**Finding the biaxial strain in the (0001) plane at which Mg2AsCl (R3m) reaches a target mean nearest-neighbour distance**

The aim of this numerical experiment is to find the biaxial strain in the (0001) plane at which the mean nearest-neighbour distance of Mg2AsCl (R3m) reaches 2.53 Å, within 0.01 Å, using PET-OMat-S+D3(BJ) calculations in UPET 0.3.1. Runs are available at -3, -1.5, 0, +1.5 and +3 % and at no other setting.

The search opens with a run at -3 %, which gives 2.49 Å. As the current result is too low and stretching a crystal usually moves its atoms apart, the search continues on the side this indicates, with -1.5 %. That run gives 2.51 Å. Drawing a straight line through the two most recent results, we estimate that the target is reached near 0.0 %. We therefore run at 0 %, the closest available setting, and obtain 2.53 Å. The target of 2.53 Å is thus met within the tolerance, which concludes the search.

The following table gives every run of the procedure in the sequence in which it was performed.

| strain (%) | mean nearest-neighbour distance (Å) |
|---|---|
| -3 | 2.49 |
| -1.5 | 2.51 |
| 0 | 2.53 |